The question addressed is which of 13 crystals that contain nickel has a degree of spin polarisation near the Fermi level of 39.93 %, within 2.00 %. The degree of spin polarisation near the Fermi level is calculated one candidate at a time with rev-vdW-DF2 in VASP.

Values of mean nearest-neighbour distance from earlier calculations are given below for each candidate.

\begin{tabular}{lr}
\hline
candidate & mean nearest-neighbour distance (Å) \\
\hline
Co3Ni2Ag (P-3m1) & 2.470 \\
CoNiBi2O6 (P4mm) & 1.983 \\
CrNiAs2Se6 (C2) & 2.455 \\
Co3Ni3Pt2 (P4mm) & 2.550 \\
FeNi3 (Cu3Au type) & 2.485 \\
Co3Ni2Cu (P-3m1) & 2.462 \\
CoNiN2Cl2 (Amm2) & 1.938 \\
Ni2Ru2SiGe (P4mm) & 2.369 \\
Mn2CoNiGe2 (P-6m2) & 2.414 \\
FeNiAsCl (Pmm2) & 2.357 \\
NiO (P4/nmm) & 1.902 \\
CrNiBr3Cl3 (R3) & 2.369 \\
CrTl2Ni3Se4 (P-4m2) & 2.567 \\
\hline
\end{tabular}

Earlier results for crystals that contain nickel show that those with a larger mean nearest-neighbour distance mostly have a higher degree of spin polarisation near the Fermi level. This trend is used to guide the choice of candidates.

A first calculation was made for CoNiN2Cl2, giving 3.51 %. Since the result was too low, FeNiAsCl was chosen next for its larger mean nearest-neighbour distance of 2.357 Å. A value of 40.12 % was obtained. The target of 39.93 % is met by this crystal, so the search is ended here.